Target: a strain normal to the plane of 2.99 % for SrHf2PbO6 (Pmm2), within 0.50 %. Setting: biaxial strain in the (001) plane. Method: MACE-MPA-0 in MACE 0.3.16. Runs can be done only at -3, -1.5, +1.5 and +3 %, and at no other settings.

We start at -1.5 %, which gives 1.50 %. -3 % comes next, because the value is too low and a crystal that is stretched in a plane usually gets thinner across it. This run gives 4.20 %. The search ends without a match. The target of 2.99 % falls between the results for the neighbouring settings -3 % and -1.5 %, and both miss the tolerance. -3 % comes closest with 4.20 %. Interpolating linearly puts the target at roughly -2.3 %.